### Finding the pressure that gives LaVO4 (I4_1/amd) the right minimum optical phonon frequency

The question is which pressure gives LaVO4 (I4_1/amd) a minimum optical phonon frequency of 31.7 cm⁻¹, within a tolerance of 3.0 cm⁻¹. Each step is a calculation with PBEsol, carried out in the unnamed code. Because runs can only be performed at 0, 1.5, 3 and 4.5 GPa, the question comes down to choosing among these settings.

To begin with, a run at 0 GPa gives 82.4 cm⁻¹. The search began at the edge of the range, where the result turned out too high. That narrowed the options to settings on one side only, and the following run, with 3 GPa, gives 54.2 cm⁻¹. A linear estimate from the last two runs points to roughly 5.4 GPa, so the next run uses the nearest available setting, 4.5 GPa, and yields 31.9 cm⁻¹. At 4.5 GPa, with 31.9 cm⁻¹, the target is reached after three runs.